The target is a mean nearest-neighbour distance of 1.9414 Å for TaSi2C3 (P3m1), with a tolerance of 0.0009 Å. The setting varied is strain along [0001] under uniaxial stress. Each run is a PET-OMAD-S calculation in UPET 0.3.1. Only -1.5, 0, +1.5 and +3 % can be used as settings.

The first calculation is done at 0 %. It gives 1.9300 Å. So far the result is too low. Since stretching a crystal usually moves its atoms apart, the search moves to +3 %. The value there is 1.9439 Å.

The target lies between the results at 0 % and +3 %. The next run is at +1.5 %, between the two. It gives 1.9394 Å. The results for +1.5 % and +3 % lie on either side of 1.9414 Å. These two settings are neighbours, so nothing lies between them. Neither is close enough. +1.5 % comes closest, with 1.9394 Å. Interpolating in a straight line gives about +2.2 %.